Among 10 crystals of space group Cm, I looked for one with an effective electron mass of 0.13 mₑ (within 0.01 mₑ), calculating candidates one by one with PBEsol in VASP.

For each candidate, the minimum direct gap from earlier calculations is as follows.

| candidate | minimum direct gap (eV) |
|---|---|
| Al4Ga2Sb3As3 | 0.33 |
| MgCd2HgS4 | 1.03 |
| YAl2Ga2InN6 | 1.66 |
| AlGa2BAs4 | 0.58 |
| AlIn2AsP2 | 0.87 |
| GaB2PN2 | 1.12 |
| Mg5HgTe2Se3S | 1.33 |
| Zn2SO | 1.20 |
| Al2GaN3 | 3.27 |
| Zn5HgTe5S | 0.46 |

Earlier results for crystals of space group Cm show that those with a larger minimum direct gap mostly also have a larger effective electron mass, and this is used to guide the choice of candidates. The first candidate is Zn2SO, with a calculated effective electron mass of 0.16 mₑ. The value is too high. Moving to a smaller minimum direct gap, the next candidate was MgCd2HgS4, with 1.03 eV, and it gave 0.13 mₑ. The result agrees with 0.13 mₑ, which identifies this crystal as the one sought.